## A crystal with a set density among crystals that contain hafnium

Goal: find among 9 crystals that contain hafnium one with a density of 5.442 g/cm³ within 0.400 g/cm³. Candidates are calculated one after another using PBEsol in VASP 6.6.1. Already available for all candidates: the mean atomic mass.

| candidate | mean atomic mass (u) |
|---|---|
| HfTaRe (Imma) | 181.9 |
| HfCrN2 (P4/mmm) | 64.6 |
| CaHfTiSnO6 (F-43m) | 48.1 |
| HfSi4Ge2C3 (I-4m2) | 47.2 |
| CaHfSnPbO6 (F-43m) | 64.0 |
| HfW4CN4 (R3m) | 98.2 |
| HfTiTaNbB8 (Pmmm) | 48.9 |
| Ca3HfSnO7 (I4mm) | 44.1 |
| Hf3Ti5N4 (Amm2) | 69.2 |

Earlier results for crystals that contain hafnium show a trend. Those with a higher mean atomic mass mostly have a higher density. This guides the choice of the next candidate.

The first candidate is CaHfSnPbO6. Its density comes out as 7.910 g/cm³. Too high. So the next pick has a lower mean atomic mass. HfSi4Ge2C3, with 47.2 u, gives 5.257 g/cm³. The target was 5.442 g/cm³. This crystal meets it. No further candidates are needed.